# Locating a crystal with a chosen formation energy among crystals that contain tin

Among 13 crystals that contain tin, we look for one with a formation energy of -0.429 eV/atom, within 0.020 eV/atom, calculating the formation energy with PBE in VASP 6.6.1 for one candidate at a time.

Below, the candidates are listed together with their known mean atomic mass.

```
candidate             mean atomic mass (u)
TbFeCu4Sn (Pnma)                      84.0
Sc2AgSn (F-43m)                       79.1
Cu2AgAuSn2 (I4mm)                    111.6
NiSnPb (I4_1/acd)                    128.2
Cu2MoSnSe6 (R3)                       81.6
Cu2Sn (I4/mmm)                        81.9
HfSiGeSnO8 (P-1)                      43.8
Hf3Co2Cu2Sn4 (C2/m)                  114.1
Nb5VSn2 (P-4m2)                       94.1
Hg2Sn (antifluorite)                 173.3
TbFe5Sn (Pnma)                        79.6
CaNi4Sn2 (I4/mcm)                     73.2
InAg9SnBi (P3m1)                     117.8
```

Earlier results for crystals that contain tin show that those with a higher mean atomic mass mostly have a higher formation energy, and we use this to guide the choice among them.

1. For Cu2AgAuSn2, the first candidate, we obtain -0.027 eV/atom.
2. This is too high, so we turn to a crystal with a lower mean atomic mass: TbFeCu4Sn, whose mean atomic mass is 84.0 u. It gives -0.152 eV/atom.
3. Since the value is too high, the next candidate should have a lower mean atomic mass. We chose CaNi4Sn2, with 73.2 u, and found -0.339 eV/atom.
4. The result exceeds the target, which points to a lower mean atomic mass. We therefore take HfSiGeSnO8 (43.8 u) and obtain -2.243 eV/atom.

Our results, together with the rule that guided the search, narrow the mean atomic mass of the wanted crystal to a window from 43.8 u to 73.2 u. No untried candidate lies in that window, so the search ends here after four runs. The closest result was -0.339 eV/atom for CaNi4Sn2.